**Strain along [1-100] under uniaxial stress and the band gap of Al2InN3 (P3m1): locating a target value**

Exercise: at which strain along [1-100] under uniaxial stress does the band gap of Al2InN3 (P3m1) reach 0.52 eV, within 0.01 eV? We answer this with calculations using PBEsol in VASP 6.6.1. The allowed settings are -3, -2, -1 and 0 %. We cannot run a calculation at any other setting.

First, a run at 0 %. This gives 0.59 eV.
Since the first run sits at the end of the range and gives a value that is too high, only one direction is open. We try -2 %. This gives 0.46 eV.
Fit a straight line to the last two points. The target falls at about -1.1 %. So the next run is at -1 %. It gives 0.52 eV.
This is within the tolerance, so the search ends.